Screening of crystals of space group Pm for a target mean nearest-neighbour distance

The aim of this search is to identify, among 13 crystals of space group Pm, one whose mean nearest-neighbour distance equals 2.7177 Å to within 0.0300 Å. Each candidate was calculated individually with VASP 6.6.1 at the r2SCAN level.

Known values of mean atomic mass for the candidates are collected in the table below.

```
candidate     mean atomic mass (u)
Zr3Nb5Si8                     60.2
Zn3Cd3Te4Se2                 100.1
Ni3PdB2                       50.7
Zr4GeP7                       54.5
AlInSbAs                      84.6
YSc3Al2N6                     30.1
Si7GeSn12                     84.7
Bi5Sb3Se12                   117.9
NaAuH2S2                      47.7
Zr3Hf5C2N6                    79.6
Sc2Al3B3N8                    19.7
Zr2As3S12N                    44.8
TaPt7Si8                     110.7
```

Previous results for crystals of space group Pm show a general tendency for the mean nearest-neighbour distance to be larger when the mean atomic mass is higher, and candidates were chosen with this in mind. The first calculation, for AlInSbAs, yields a mean nearest-neighbour distance of 2.5848 Å. The result is under the target, so we moved to Zn3Cd3Te4Se2, a crystal with a higher mean atomic mass (100.1 u). Its value is 2.6086 Å. Being below the target, this result points to a higher mean atomic mass. TaPt7Si8, with 110.7 u, was therefore calculated next and gives 2.4382 Å. Contrary to the expected trend, TaPt7Si8 moves the result away from the target, so the mean atomic mass cannot be the sole guide. Since the result is too low, a candidate with a higher mean atomic mass was selected, namely Bi5Sb3Se12 (117.9 u), which gives 2.7209 Å. The search thus ends with this crystal, whose value agrees with the target of 2.7177 Å within the tolerance.